# Reaching a chosen lattice parameter a in ZrPtGe (half-Heusler) by adjusting pressure

The question here concerns ZrPtGe (half-Heusler): what pressure brings its lattice parameter a to 6.06 Å, give or take 0.01 Å? Calculations with PBEsol, carried out in Quantum ESPRESSO, provide the answer. Runs can be made at 0, 3, 6 and 12 GPa, but not at values in between or beyond these.

At 3 GPa, the initial run gives a value of 6.09 Å. The result up to this point is too high. It is known that pressure usually shortens the lattice parameters, so the setting has to be shifted accordingly, and with 12 GPa the calculation gives 6.00 Å. Drawing a straight line through the two latest results, we expect the target near 6.0 GPa. We therefore run at 6 GPa, the closest setting available, and obtain 6.06 Å. That is within the tolerance around the target of 6.06 Å, which brings the search to an end.